At what biaxial strain in the (111) plane does the effective hole mass of Na3SbO4 (P-43n) come to 3.179 mₑ, within 0.004 mₑ? I answered this with r2SCAN calculations in VASP. The calculations were limited to the settings -2, -1, 0, +1 and +2 %. Any answer therefore refers to one of these values rather than to a point in between.

A first run was made at 0 %, and the result is 3.170 mₑ.

This is too low. One result is not enough to tell which way to move, so a second run was done at +2 %, and it gives 3.213 mₑ.

The results at 0 % and +2 % are on either side of the target, so +1 % was chosen next. This gives 3.179 mₑ.

This lies close enough to the target of 3.179 mₑ, and the search was therefore stopped after three runs.